Selection among crystals that contain nitrogen by mean nearest-neighbour distance

The target is a mean nearest-neighbour distance of 2.16 Å, within 0.02 Å. The candidates are 11 crystals that contain nitrogen. One candidate at a time is calculated with r2SCAN in the unnamed plane-wave code. The candidates and their known mean atomic masses are listed below.

<table>
<tr><th>candidate</th><th>mean atomic mass (u)</th></tr>
<tr><td>Ti2SN2 (Cmc2_1)</td><td>31</td></tr>
<tr><td>Li2Pd2PtSN8 (C2/m)</td><td>40</td></tr>
<tr><td>NbCr2WN2 (P4/nmm)</td><td>68</td></tr>
<tr><td>ZrTaVN3 (P-6)</td><td>61</td></tr>
<tr><td>TiNbCN (P4mm)</td><td>42</td></tr>
<tr><td>YAl3N4 (Cmmm)</td><td>28</td></tr>
<tr><td>Re3N (P-6m2)</td><td>143</td></tr>
<tr><td>Ta2Mo2CN (I-4m2)</td><td>97</td></tr>
<tr><td>Lu2Sc6CN (Fm-3m)</td><td>65</td></tr>
<tr><td>AlGaBN3 (Pm)</td><td>25</td></tr>
<tr><td>Zr2HfCN2 (P3m1)</td><td>67</td></tr>
</table>

Earlier results for crystals that contain nitrogen show a trend. Those with a higher mean atomic mass mostly have a larger mean nearest-neighbour distance. This guides the choice of candidate.

The calculation for Lu2Sc6CN comes first. Its mean nearest-neighbour distance is 2.50 Å.

The value is too high. The search moves to a lower mean atomic mass. For AlGaBN3, with 25 u, the result is 1.72 Å.

The linear estimate from the last two results is a mean atomic mass of roughly 48 u. TiNbCN, with 42 u, is the closest of those left, and its result is 2.16 Å.

This result meets the target of 2.16 Å. The search ends with this crystal.